The task here is to find the strain along [001] under uniaxial stress that brings the volume per atom of Ba2AgSbO6 (I4/m) to 14.26 Å³, with a tolerance of 0.02 Å³. The answer comes from calculations with PBEsol using the unnamed plane-wave code. Calculations are available only at the following settings: -2.4, -1.2, 0, +1.2 and +2.4 %.

The search begins at 0 %, where the result is 14.40 Å³. The value so far is too high. Since stretching a crystal usually gives it more volume, the next setting should lie on the side this indicates, so we try -1.2 %. It gives 14.32 Å³. If we draw a straight line through the last two results, it meets the target near -2.1 %. We run at -2.4 %, the closest setting available, and obtain 14.25 Å³. The result lies within the tolerance, so no further runs are needed.

For reference, the runs described above are collected in the following table, in the order they were carried out.

| strain (%) | volume per atom (Å³) |
|---|---|
| 0 | 14.40 |
| -1.2 | 14.32 |
| -2.4 | 14.25 |